# Crystals that contain caesium: selection by effective electron mass

Calculations with SCAN in GPAW are made for one candidate at a time to find which of 9 crystals that contain caesium has an effective electron mass of 0.21 mₑ to within 0.01 mₑ. Earlier calculations give the following values of band gap for the candidates.

```
candidate,structure,band gap (eV)
CsPbBr3,cubic perovskite,1.87
CsGeBr3,cubic perovskite,0.67
Cs2AgSbCl6,Fm-3m,1.52
CsRbCaZnBr6,F-43m,3.33
CsBr,CsCl type,5.18
CsCdF3,cubic perovskite,3.97
CsPbCl3,cubic perovskite,2.26
CsTlBr2,P-3m1,3.45
CsPbI3,cubic perovskite,1.51
```

Guiding rule, from earlier results for crystals that contain caesium: the band gap and the effective electron mass mostly rise together, so a larger band gap points to a larger effective electron mass.

The first candidate is CsPbCl3. Its effective electron mass comes out as 0.27 mₑ. Above target. The next candidate, CsPbI3, has a smaller band gap of 1.51 eV and returns 0.17 mₑ. A straight line through the last two results puts the target at a band gap of about 1.81 eV. Of the remaining candidates, CsPbBr3 (1.87 eV) is nearest. It gives 0.21 mₑ. The search ends here with this crystal. Total: three runs.